This example asks at which pressure the volume per atom of Cd2AsI (P-6m2) equals 25.148 Å³, to within 0.050 Å³. We answer it by calculations in GPAW with PBEsol. Calculations are available only at the following settings: 0, 0.5, 1 and 2 GPa.

Our starting point is 0 GPa, which gives 26.139 Å³. The value so far is too high. Since pressure lowers the volume per atom, the next setting should lie on the side this indicates, so we try 0.5 GPa. It gives 25.869 Å³. A linear estimate from the last two runs puts the target at about 1.84 GPa. The nearest setting we can use is 2 GPa, and it gives 25.148 Å³. With this, the target of 25.148 Å³ is met within the tolerance, and the search is complete.